Finding the share of Br replaced by Cl that gives Sr2IBr3 (P-6m2) the wanted mean nearest-neighbour distance

Here the target is a mean nearest-neighbour distance of 2.9942 Å for Sr2IBr3 (P-6m2), within 0.0050 Å, and the quantity we vary is the share of Br replaced by Cl. Calculations are done with r2SCAN in GPAW 26.7.0. Keep in mind that calculations are available only at 0, 33.3, 66.7 and 100 %, so the answer has to be one of these settings.

We start at 0 % and obtain 3.0094 Å. Result of the first run, at an extreme setting: too high. Settings on one side are therefore excluded, and 33.3 % is run next. It gives 2.9832 Å. There is no setting that works. The target of 2.9942 Å falls between the results of the neighbouring settings 0 % and 33.3 %, and neither result is close enough. We take 33.3 %, the closer of the two, which gives 2.9832 Å. Connecting the two results with a straight line, the target is reached at about 19 %.